# Matching a wanted ionisation energy within films that contain arsenic

The aim is to find, among 14 films that contain arsenic, one whose ionisation energy comes to 2.1 eV, within 0.1 eV. I ran PBEsol in GPAW for one candidate at a time.

From earlier calculations I already have the mean nearest-neighbour distance of every candidate. They are listed here:

| candidate | crystal structure | film | mean nearest-neighbour distance (Å) |
|---|---|---|---|
| InBAs2(11-20) | R3m | 7.6 Å | 2.19 |
| AlGa2As3(11-20) | P3m1 | 10.0 Å | 2.45 |
| Al5As2P3(100) | Imm2 | 5.9 Å | 2.37 |
| Al3BiAs2(100) | I-4m2 | 8.3 Å | 2.50 |
| NaAsBrF5(001) | – | 8 Å, Br at the surface | 1.91 |
| K2Be2AsP(11-20) | P-6m2 | 5.7 Å | 2.42 |
| GaIn2As3(11-20) | P3m1 | 6.3 Å | 2.54 |
| K4ZnAsP(11-20) | R3m | 5.6 Å | 2.74 |
| Al3As2P(010) | Cc | 6.0 Å | 2.38 |
| Al2BiAs(11-20) | P3m1 | 8.5 Å | 2.52 |
| Ga2InSb2As(11-20) | P3m1 | 8.6 Å | 2.58 |
| Al2AsP(11-20) | R3m | 13.8 Å | 2.38 |
| Al4As3P(010) | Cm | 7.9 Å | 2.39 |
| GaIn2SbAs2(11-20) | P3m1 | 6.5 Å | 2.58 |

In my earlier results for films that contain arsenic, those with a larger mean nearest-neighbour distance mostly have a lower ionisation energy. I used this to guide the choice, but only within films that contain arsenic.

For the first candidate, Al2AsP(11-20), I obtained 5.5 eV. The result was above the target, so the next run was K4ZnAsP(11-20), with its larger mean nearest-neighbour distance of 2.74 Å. It gave 2.1 eV. The value is close enough to 2.1 eV, so this crystal is the one I wanted, found after two runs.